Calculations with PBEsol, done in the unnamed code, are used to find the strain along [001] under uniaxial stress at which the uniaxial stress of InAs (zinc blende) comes to 1.1 GPa, within a tolerance of 0.1 GPa. For reference, the available settings are -2.4, -1.2, +1.2 and +2.4 %, and no others.

At +1.2 %, the first calculation yields 0.6 GPa. So far the result is too low, and more stretching needs more tensile stress. The search therefore continues with +2.4 %, and the value becomes 1.2 GPa. With this, the target of 1.1 GPa is reached within the tolerance, and no further runs are needed. Between the runs made, 1.1 GPa is reached at about +2.20 %, according to an interpolation.